The bulk modulus of InCuO2 (R-3m) depends on the share of In replaced by Sc. Which share of In replaced by Sc gives 144.21 GPa, within 0.80 GPa? HSE06 calculations in the unnamed plane-wave code are used to find out. Runs are available only at 0, 33.3, 66.7 and 100 %.

Starting at 100 % gives 146.67 GPa. First run: extreme setting, value too high. Remaining settings lie on one side. Run at 33.3 % gives 140.02 GPa.

A straight line through the two latest runs meets the target at about 75 %. At 66.7 %, the nearest setting, the run gives 142.68 GPa. Neither 66.7 % nor 100 % gives a result within the tolerance, though 144.21 GPa lies between the two. The best available is 66.7 %, which gives 142.68 GPa. Interpolating linearly gives about 79 % for the target.